Screening films that contain gallium for a chosen value of the band gap

Here the search runs over 9 films that contain gallium, seeking a band gap of 1.232 eV within 0.050 eV. We compute one candidate at a time, with PBE in CP2K 2026.2. From earlier calculations, the candidates have these values of mean nearest-neighbour distance:

| candidate | crystal structure | film | mean nearest-neighbour distance (Å) |
|---|---|---|---|
| AgGaS2(110) | I-42d | 6.1 Å | 2.3119 |
| GaCu6Sn(0001) | – | 8 Å, Ga at the surface | 2.6680 |
| Ga2AsP(11-20) | R3m | 5.9 Å | 2.4026 |
| Ga5In3As2N10(11-20) | – | 8 Å, As at the surface | 1.9650 |
| LaGaSi(11-20) | – | 8 Å, Si at the surface | 2.7300 |
| Ga2AsN(11-20) | R3m | 7.1 Å | 2.0731 |
| AlGaAsN(11-20) | P3m1 | 7.0 Å | 2.0343 |
| Y3Ga4Pb2(11-20) | – | 13 Å, Pb at the surface | 2.7658 |
| GaAuGe(111) | – | 7 Å, Ge at the surface | 2.6564 |

In earlier results for films that contain gallium, candidates with a larger mean nearest-neighbour distance have mostly had a smaller band gap, which points the search in a useful direction.

For the first candidate, Ga2AsN(11-20), the calculation gives 0.483 eV.

To bring the value up, we pick Ga5In3As2N10(11-20), whose mean nearest-neighbour distance of 1.9650 Å is smaller. This yields 1.198 eV.

That matches 1.232 eV within the tolerance, so this crystal is the one sought, found after two runs.